For ZrGeO4 (P-4m2), we look for the pressure that gives a lattice parameter c of 5.330 Å within 0.009 Å. Each run is a calculation with MACE-MPA-0 in MACE. Runs are available at 0, 3, 6 and 12 GPa and at no other settings.

The first run, at 3 GPa, gives 5.454 Å. Because the current value is too high and pressure usually shortens the lattice parameters, the setting is moved accordingly. The run at 6 GPa gives 5.406 Å. A linear estimate from the last two runs places the target near 10.7 GPa. We therefore run at 12 GPa, the closest setting available, and obtain 5.327 Å. This result lies within the tolerance of the target, and the search ends here.